The lattice parameter c of Y (hcp) is to be brought to 5.73 Å, within 0.02 Å, by choosing the pressure. PET-MAD-S 1.6 calculations in UPET 0.3.1 are used. Runs can be made at 0, 2, 4 and 8 GPa only.

The first run, at 8 GPa, gives 5.30 Å. The last result was too low. In general, pressure usually shortens the lattice parameters. This led to 4 GPa as the next setting, with a result of 5.51 Å.

A straight line through the last two runs reaches the target at about −0.2 GPa. The nearest available setting is 0 GPa. It gives 5.74 Å. The result lies within the tolerance. No further runs were needed.